Searching crystals that contain boron for a wanted minimum direct gap

This search covers 10 crystals that contain boron. The target is a minimum direct gap of 0.650 eV, within 0.100 eV. We run PBEsol in VASP for one candidate at a time.

Earlier calculations give the mean nearest-neighbour distance of each candidate. The table lists them.

| candidate | structure | mean nearest-neighbour distance (Å) |
|---|---|---|
| AlB3P2N2 | Cm | 1.741 |
| Li4BN2Cl | P4/mmm | 1.872 |
| B6As | R-3m | 1.782 |
| TiHgB2O6 | R-3 | 1.539 |
| B2SbP | P-4m2 | 2.065 |
| AlGaB2N4 | P-42m | 1.697 |
| Sc3Al2BN6 | Amm2 | 1.851 |
| MgB2C2 | P-3m1 | 1.785 |
| Al2GaB3N6 | Cm | 1.667 |
| Y2Al3BN6 | Cm | 1.839 |

We use a trend from earlier results. In crystals that contain boron, a larger mean nearest-neighbour distance usually comes with a smaller minimum direct gap. Candidate 1 is Sc3Al2BN6. We get a minimum direct gap of 1.275 eV. The value is above the target. So the next crystal should have a larger mean nearest-neighbour distance. Li4BN2Cl has 1.872 Å, and it gives 2.599 eV. The rule of thumb fails for Li4BN2Cl. Its result moved away from the target. So the mean nearest-neighbour distance alone does not decide it. We go on. To bring the value down, a crystal with a larger mean nearest-neighbour distance is needed. B2SbP, with 2.065 Å, gives 0.634 eV. So this crystal is the one we wanted. We stop.